Tuning the density of Zn2CdHgS4 (Cm) through the pressure

At which pressure does the density of Zn2CdHgS4 (Cm) come to 5.36 g/cm³, within 0.02 g/cm³? This is answered with calculations using PBE in VASP. At settings other than 0, 1.5, 3 and 6 GPa, no runs could be done.

Starting at 0 GPa gives a value of 5.11 g/cm³.

Up to this point the value was too low. It is known that pressure raises the density, so the search moved to 1.5 GPa and obtained 5.24 g/cm³.

The last two runs give a linear estimate of about 2.9 GPa. The nearest setting to this is 3 GPa, where the result is 5.36 g/cm³.

The difference from the target is within the tolerance, and the search was complete after three runs.

The runs described so far are summarised below in the order in which they were made.

```
pressure (GPa)  density (g/cm³)
0                          5.11
1.5                        5.24
3                          5.36
```